A crystal with the wanted band gap among crystals that contain gallium

Which of 14 crystals that contain gallium has a band gap of 0.569 eV, within 0.100 eV? We calculate the band gap for one candidate at a time, with LDA (VWN) in FLEUR MaX-R8.1. Before these calculations, all structures had been relaxed with PBE. For guidance, the table gives the mean atomic mass of every candidate, already known.

| candidate | structure | mean atomic mass (u) |
|---|---|---|
| Ga2Pt | I4/mcm | 112 |
| YAlGaN3 | Imm2 | 38 |
| GaInO3 | P6_3/mmc | 47 |
| BaGa2B2 | I4/mmm | 60 |
| SrAl2Ga2 | Imm2 | 56 |
| Ga5As2P3 | R3m | 59 |
| NaGaSeS | P3m1 | 51 |
| ScAlGa2O6 | R3 | 31 |
| YAlGaN3 | P3m1 | 38 |
| GaAs | P4/mmm | 72 |
| AlGa | Aem2 | 48 |
| Sc3Ga2N5 | C2/m | 34 |
| GaIn2P3 | Cmc2_1 | 65 |
| ScAlGaBiO6 | R3 | 45 |

In earlier results for crystals that contain gallium, the band gap is mostly smaller where the mean atomic mass is higher. This is used to pick candidates.

The first candidate is NaGaSeS, with a band gap of 0.883 eV.

This is too high, so next is a crystal with a higher mean atomic mass: Ga5As2P3, with 59 u. It gives 0.591 eV.

That matches the target of 0.569 eV, so this crystal is the one sought. The search ends after two runs.